Here's a search through 9 crystals of four elements for a transverse speed of sound of 3.00 km/s (tolerance 0.06 km/s). Each transverse speed of sound is a MACE-MPA-0 calculation in MACE, done one candidate at a time.

For each candidate, the mean nearest-neighbour distance is already available from earlier calculations:

```
candidate,mean nearest-neighbour distance (Å)
NaHfCu3Se4 (P-43m),2.543
Ni2CuTeO6 (R3),1.992
GaIn5Sb3As3 (Cm),2.704
GaIn3As3N (Pmm2),2.454
Hf2SiGeO8 (Cmmm),1.878
BaSr2Ru3O9 (P4/mmm),2.157
GdY3Ni4Sb4 (P-43m),2.762
Sn4Te2SeS (P2/m),3.034
HfNbCrN3 (P3m1),2.143
```

Looking at earlier results for crystals of four elements, those with a larger mean nearest-neighbour distance tend to have a lower transverse speed of sound. I used that to pick candidates.

1. The first calculation is for GaIn5Sb3As3. It gives 1.90 km/s.
2. That's too low, so next is a crystal with a smaller mean nearest-neighbour distance: BaSr2Ru3O9, at 2.157 Å. It gives 3.00 km/s.

This one meets the target of 3.00 km/s, so the search ends here after two runs.